This memo covers a search through 10 crystals of space group C2/m for a minimum direct gap of 3.14 eV, with a tolerance of 0.10 eV. I run SCAN calculations in VASP on one candidate at a time. Before these calculations, all structures had been relaxed with PBEsol.

I start from the mean atomic mass, which is available for all candidates:

```
candidate  mean atomic mass (u)
Si3CO8                     18.7
Pb4TeSeS2                 137.4
Sb4N3F3                    58.6
GaInO3                     46.5
LaAgW2O8                   61.9
Sc4AlN5                    27.7
ScGaO3                     32.5
Y2Si2O7                    31.5
CdCu2SnO4                  52.8
LiNbO3                     29.6
```

Earlier results for crystals of space group C2/m show that those with a higher mean atomic mass mostly have a smaller minimum direct gap. This relation guides the choice among the candidates.

The first calculation, for Pb4TeSeS2, gives a minimum direct gap of 0.63 eV. Since the result is below the target, I picked a crystal with a lower mean atomic mass: LaAgW2O8, at 61.9 u. It gives 3.18 eV. This is the crystal I was looking for, so the search ends here.